Aim: among 9 crystals of space group P3m1 that contain phosphorus, find one with an elastic constant C44 of 31.82 GPa, within 2.00 GPa. Candidates are calculated one by one with SevenNet-0 in SevenNet 0.13.0. Mean nearest-neighbour distance of each candidate, from earlier calculations:

```
candidate   mean nearest-neighbour distance (Å)
AlGa2SbP2                                2.4114
Al3P2N                                   2.1282
Al2PN                                    2.0107
Al3AsP2                                  2.3897
In3SbAsP                                 2.6536
B2PN                                     1.6915
AlB3P2N2                                 1.7798
In3TlP4                                  2.5753
Al2In4Sb5P                               2.7231
```

Earlier results for crystals of space group P3m1 that contain phosphorus show that a larger mean nearest-neighbour distance mostly goes with a lower elastic constant C44. This guides the choice of the next candidate.

The first candidate, B2PN, gives 85.87 GPa. The result is too high. The next candidate is In3SbAsP, with a larger mean nearest-neighbour distance of 2.6536 Å. It gives 12.39 GPa. Straight-line estimate: mean nearest-neighbour distance 2.3992 Å. Next: Al3AsP2, at 2.3897 Å. Result 30.77 GPa. This crystal is the one sought. Search complete.